**Finding a crystal with a given ionisation energy among films that contain oxygen**

The task: find one of 9 films that contain oxygen whose ionisation energy is 8.040 eV, within 0.100 eV. We calculate candidates one by one with PBEsol in VASP 6.6.1.

Earlier calculations give the mean nearest-neighbour distance of each candidate. The table lists them.

| candidate | crystal structure | film | mean nearest-neighbour distance (Å) |
|---|---|---|---|
| MgZnCdO3(11-20) | P3m1 | 6.2 Å | 1.9662 |
| ZnWO4(001) | P2/c | 4.9 Å | 1.8074 |
| La2O3(11-20) | P-3m1 | 9.8 Å | 2.3207 |
| WPbO4(001) | I4_1/a | 11.9 Å | 1.9178 |
| SiO2(001) | rutile | 5.4 Å | 1.6747 |
| MgSnO2(010) | P2_1/m | 3.6 Å | 2.0028 |
| TiSiO4(100) | Cmmm | 6.2 Å | 1.7540 |
| MgZnCd2O4(11-20) | P3m1 | 5.1 Å | 1.9932 |
| HfO2(100) | – | 7 Å, O at the surface | 1.9985 |

Earlier data on films that contain oxygen show a trend. Those with a larger mean nearest-neighbour distance mostly have a lower ionisation energy. We let this trend guide the search. First we calculate ZnWO4(001). We get 7.872 eV. We need a higher value, so we move to a smaller mean nearest-neighbour distance. TiSiO4(100) has 1.7540 Å and gives 7.825 eV. The rule of thumb fails for TiSiO4(100). Its value moves the wrong way. The mean nearest-neighbour distance explains only part of the trend. The search continues. We need a higher value, so we move to a smaller mean nearest-neighbour distance. SiO2(001) has 1.6747 Å and gives 7.972 eV. This is the crystal we are looking for, so the search ends.